Searching crystals that contain germanium for a target minimum direct gap

This memo tracks a search through 17 crystals that contain germanium for a minimum direct gap of 2.99 eV, within 0.10 eV. Each candidate is run separately with PBE+rVV10L in VASP 6.6.1. All structures used here come from an earlier relaxation with PBEsol. Each candidate's mean atomic mass is known beforehand and is listed here.

| candidate | structure | mean atomic mass (u) |
|---|---|---|
| Si3Ge3N8 | Pm | 30 |
| SiGe3 | Cm | 61 |
| SiGe9 | Imm2 | 68 |
| MgGeO3 | R-3 | 29 |
| HfCd2GeO6 | R3 | 57 |
| GeO2 | Pbcn | 35 |
| Si4Ge5Sn | Cm | 59 |
| ZrGeO4 | Pmma | 38 |
| Ca2TiGeN4 | I-4 | 32 |
| Si2Ge | C2/m | 43 |
| Ge2N2O | Cmc2_1 | 38 |
| In2SiGeO7 | Cm | 40 |
| SiGe | R3m | 50 |
| Cd2SiGeO6 | R-3 | 42 |
| Hf3Ge3N8 | Pm | 62 |
| Si3Ge | Cm | 39 |
| Ru2SiGe | P2_1 | 76 |

Earlier work on crystals that contain germanium gives a useful rule of thumb: higher mean atomic mass, mostly smaller minimum direct gap. That is what steers the next pick.

1. First up is SiGe, with a minimum direct gap of 0.69 eV.
2. That is too low, so we move to a crystal with a lower mean atomic mass: MgGeO3, at 29 u. It gives 4.05 eV.
3. From the last two runs, a linear estimate suggests a mean atomic mass near 36 u. GeO2 is closest among the rest at 35 u, and it comes out at 1.92 eV.
4. A straight line through the last two results puts the target at a mean atomic mass of about 32 u. Of the crystals left, Ca2TiGeN4 comes nearest, at 32 u, and it gives 3.00 eV.

This is the crystal we were looking for, so the search stops after four runs.